**Finding the strain along [100] under uniaxial stress that gives NbMnNiIr (Pmm2) its target uniaxial stress**

This search fixes the strain along [100] under uniaxial stress for which NbMnNiIr (Pmm2) reaches a uniaxial stress of 1.12 GPa, give or take 0.30 GPa. Calculations: PBEsol, VASP. The only settings we can calculate are -1, -0.5, +0.5 and +1 %.

First run at -0.5 %: -1.36 GPa.

The current value is too low. Because more stretching needs more tensile stress, the search continues with +1 % and gets 2.51 GPa.

From the last two runs a straight line gives roughly +0.46 %. We take +0.5 % as the nearest setting. Result: 1.30 GPa.

The run at +0.5 % gives 1.30 GPa, which meets the target of 1.12 GPa. The search takes three runs.